Here the aim is to adjust the biaxial strain in the (0001) plane until the density of Cd5HgSe4S2 (P3m1) comes within 0.01 g/cm³ of 5.40 g/cm³. Each run is a calculation with PBE in Quantum ESPRESSO. It should be kept in mind that runs are possible at 0, +0.8, +1.6 and +2.4 % and at no other settings.

Our starting point is 0 %, which gives 5.50 g/cm³. The current value is too high. From physics we expect the following: stretching a crystal usually lowers its density. Following this, we continue with +1.6 % and obtain 5.40 g/cm³. The result meets the target of 5.40 g/cm³ within the tolerance, and no further runs are needed.